Which of these 15 crystals that contain lead has a maximum zone-centre phonon frequency without LO shift of 204 cm⁻¹, within 30 cm⁻¹? We calculate the maximum zone-centre phonon frequency without LO shift one candidate at a time with MACE-MPA-0 in MACE. Here is the volume per atom of each candidate, as found in earlier calculations.

| candidate | structure | volume per atom (Å³) |
|---|---|---|
| Zr4Hf3Pb | Pmm2 | 23.1 |
| InPbI3 | Cmcm | 43.3 |
| Ca2RuPbO6 | P4/mmm | 13.8 |
| ScTaPb2Se6 | Fm-3m | 26.8 |
| Sr2Pb2As3Cl3 | Cm | 30.4 |
| Ge3Pb | Cm | 27.5 |
| ZnPb3Se2S2 | Cm | 33.0 |
| WPbO5 | Amm2 | 15.7 |
| Hf2SnPb3O9 | P3m1 | 14.5 |
| Sn4Pb2Se5S | Cm | 28.1 |
| Mg2Pb3SeS4 | R3m | 24.0 |
| NbPb2BiO6 | Pmm2 | 18.0 |
| Ge2PbC | R3m | 21.1 |
| MoPb2 | P6_422 | 22.6 |
| WPb2 | P6_222 | 22.2 |

Among crystals that contain lead, a larger volume per atom has mostly gone with a lower maximum zone-centre phonon frequency without LO shift in earlier results. That guides which candidate we try. The first candidate is Ge3Pb, and its maximum zone-centre phonon frequency without LO shift comes out as 252 cm⁻¹. Too high, which points to a larger volume per atom. Sn4Pb2Se5S, at 28.1 Å³, gives 184 cm⁻¹. That is close enough to 204 cm⁻¹. This crystal is the answer, and the search took two runs.